## Tuning the volume per atom of HfTi3O8 (C222) by pressure

The question is which pressure brings the volume per atom of HfTi3O8 (C222) to 11.47 Å³, within 0.05 Å³. It is answered by PBEsol calculations carried out with SIESTA 5.4.2. Runs are available at 0, 4, 8, 12 and 16 GPa and at no intermediate or further settings.

The first calculation is done at 0 GPa and gives 11.98 Å³. It is known that pressure lowers the volume per atom. With the current value too high, this points to 4 GPa as the next setting. The run gave 11.73 Å³.

From the last two runs, a linear estimate gives roughly 8.2 GPa. The next run is therefore at 8 GPa, the nearest possible setting, and gives 11.49 Å³. This is within the tolerance, so the search ends after three runs.